### Finding the thickness of a film with (010) faces that gives NbWMo (Fmm2) a chosen density of states near the Fermi level

We look for the thickness of a film with (010) faces at which NbWMo (Fmm2) has a density of states near the Fermi level of 1.042 states/eV per atom. A result within 0.010 states/eV per atom of this counts as a match. All runs use PBEsol in Quantum ESPRESSO 7.5. Before we look for an answer, keep in mind that calculations can only be run at a fixed set of settings, namely 4.5, 6.8, 9 and 11.3 Å.

To start, we run the calculation at 6.8 Å. It gives 1.021 states/eV per atom.

We are too low so far. A single run does not show which way to go, so a second run at 9 Å is needed. It gives 0.752 states/eV per atom.

Moving that way took us further from the target. We therefore go to the other side, to 4.5 Å. The result is 1.046 states/eV per atom.

That result lies within the tolerance, and we can stop here. The search took three runs.